Search over pressure for a target volume per atom of MgS (P6_3mc)

At which pressure does the volume per atom of MgS (P6_3mc) reach 21.1 Å³, within 0.1 Å³? PBEsol calculations in VASP are used to find out. Runs are restricted to 0, 1.5, 3, 4.5 and 6 GPa, with no intermediate settings possible.

The search begins at 3 GPa, with a result of 21.5 Å³.

The search moves to 6 GPa, because the value is too high and pressure lowers the volume per atom. The result there is 20.7 Å³.

A straight line through the two latest results crosses the target at roughly 4.5 GPa. With 4.5 GPa as the nearest available setting, the run gives 21.1 Å³.

The tolerance is met, and the search concludes.